This section seeks the pressure for which Co2Ni6Si3Ge (P3m1) attains a volume per atom of 10.1 Å³, allowing a deviation of 0.1 Å³. The volume per atom is calculated with PBEsol using VASP. Runs were possible at 0, 5, 10 and 15 GPa only, and the discussion below is confined to these settings.

Beginning at 0 GPa, the first run returns 10.7 Å³. At 5 GPa, the calculation gives 10.5 Å³. This setting was selected because the preceding value was too high and because pressure lowers the volume per atom. Linear estimation from the two latest runs suggests a setting of about 15.0 GPa. The nearest available choice, 15 GPa, is calculated next and yields 10.1 Å³. This is sufficiently close to the target value of 10.1 Å³, and the search ends here.